Screening films that contain tantalum for a given surface energy

The aim is to find, among 12 films that contain tantalum, one whose surface energy equals 3.37 J/m² within 0.09 J/m². Candidates are calculated one at a time with r2SCAN, using the unnamed plane-wave code.

For each candidate, the mean nearest-neighbour distance from earlier calculations is given below.

| candidate | crystal structure | film | mean nearest-neighbour distance (Å) |
|---|---|---|---|
| Ta2Mo2CN(100) | I-4m2 | 6.5 Å | 2.092 |
| TaW6(010) | Fmmm | 9.0 Å | 2.701 |
| SrTa2O6(10-11) | P-31m | 10.4 Å | 1.968 |
| Y4TaN5(110) | I4 | 15.8 Å | 2.216 |
| TaWSi4(010) | Cmmm | 4.0 Å | 2.495 |
| YTaC2(10-10) | R-3m | 4.7 Å | 2.126 |
| LuTaO4(010) | Pc | 15.1 Å | 1.967 |
| ZrTaIr2Si2(100) | Pmn2_1 | 5.8 Å | 2.470 |
| TaW2Si6(100) | C2/m | 11.9 Å | 2.562 |
| HfTa2NbC4(010) | C2/m | 6.3 Å | 2.111 |
| Ta4N5(001) | I4/m | 6.4 Å | 2.057 |
| TaNbVWO8(100) | Imm2 | 10.0 Å | 1.908 |

Earlier results for films that contain tantalum show that those with a larger mean nearest-neighbour distance mostly have a higher surface energy. This guides the choice of candidates. LuTaO4(010) is calculated first and gives a surface energy of 1.09 J/m². Being below the target, the result calls for a larger mean nearest-neighbour distance. The next candidate, TaW6(010) at 2.701 Å, gives 3.42 J/m². This crystal meets the target, and no further candidates are examined.